The aim is to find the biaxial strain in the (0001) plane at which the maximum atomic spin moment of MnN (wurtzite) comes to 2.222 μB, within 0.004 μB, using r2SCAN calculations in VASP. Structures used here come from an earlier relaxation with PBEsol. The accessible settings are limited to -1, 0, +1 and +2 %, and no intermediate values can be run.

A first run at +2 % yields 2.281 μB.

With the first run at the end of the available range and its result too high, all remaining candidates lie on one side. 0 % is tried next and gives 2.223 μB. This is within the tolerance of the target, and the search ends.